Adjusting biaxial strain in the (0001) plane to reach a target band gap in SiSn3O8 (R-3)

The aim is to find the biaxial strain in the (0001) plane at which the band gap of SiSn3O8 (R-3) reaches 1.28 eV, within 0.03 eV, using PBEsol calculations in GPAW. Runs are possible only at the following settings: -1, -0.5, +0.5 and +1 %.

At −1 %, the first result is 1.45 eV. Starting from an end setting gave a result that is too high. The search therefore proceeds in the one direction left open, to +0.5 %, where the result is 1.23 eV.

Next, −0.5 % is chosen because it lies between −1 % and +0.5 %, whose results enclose the target. It gives 1.37 eV. No available setting gives a result within the tolerance. The target 1.28 eV falls between the results for −0.5 % and +0.5 %, two neighbours, and +0.5 % comes closest at 1.23 eV. Interpolating in a straight line gives about +0.14 %.